We seek the pressure at which the mean nearest-neighbour distance of KAg2PS4 (I-42m) reaches 2.2783 Å within 0.0020 Å, using calculations with PBEsol in ABINIT. The accessible settings are limited to 0, 2, 4 and 6 GPa.

The calculation at 0 GPa comes first and gives 2.3168 Å.

The result is too high. It is known that pressure usually brings the atoms closer together, which points to 4 GPa. The run at 4 GPa gives 2.2889 Å.

From a straight line through the last two results, the target lies at about 5.5 GPa. We run at 6 GPa, the nearest setting available, and obtain 2.2781 Å.

The result matches the target of 2.2783 Å within tolerance, and no further runs are needed.